**Searching among crystals of two elements for a crystal with a prescribed degree of spin polarisation near the Fermi level**

The aim of this numerical experiment is to find, among 9 crystals of two elements, one whose degree of spin polarisation near the Fermi level is 99.8 % within 2.0 %. The degree of spin polarisation near the Fermi level is calculated with RPBE in SIESTA 5.4.2, one candidate at a time. The crystal structures were taken from an earlier relaxation with PBEsol. To guide the search, we use the mean atomic mass, which is known for each candidate and is shown below.

| candidate | mean atomic mass (u) |
|---|---|
| Fe2Ni (P-3m1) | 56.79 |
| VO2 (P4_2/mnm) | 27.65 |
| FeNi (WC type) | 57.27 |
| FeRh (CsCl type) | 79.38 |
| TaMn (Cmmm) | 117.94 |
| MnZn3 (P6_3/mmc) | 62.77 |
| MnNi (CsCl type) | 56.82 |
| CoCu5 (P2/m) | 62.78 |
| CrN (rock salt) | 33.00 |

For crystals of two elements, earlier results indicate that a higher mean atomic mass mostly comes with a lower degree of spin polarisation near the Fermi level, so the next candidate is picked accordingly. The search starts with FeNi, whose degree of spin polarisation near the Fermi level is calculated to be 55.2 %. The result is below the target, so we continue with VO2, a candidate with a lower mean atomic mass (27.65 u), and obtain 98.6 %. This crystal thus meets the target within the tolerance, which concludes the search after two runs.